The question was at which share of La replaced by Bi the band gap of La2ScAlO6 (I4/m) reaches 1.10 eV, within 0.10 eV. We answered it with PBEsol calculations in VASP. Only the settings 0, 25, 50, 75 and 100 % were available for the runs.

Starting at 25 %, we obtained 2.97 eV. Because the value was too high and one run gave no direction, we made a second run at 50 %. It came out at 2.33 eV. Following a straight line through the last two points, the target should be reached near 98 %. We used 100 %, the nearest available setting, and obtained 1.15 eV. It lay within the tolerance, and the search stopped there.

The following table lists the runs in the order in which they were done.

```
share replaced (%)  band gap (eV)
25                           2.97
50                           2.33
100                          1.15
```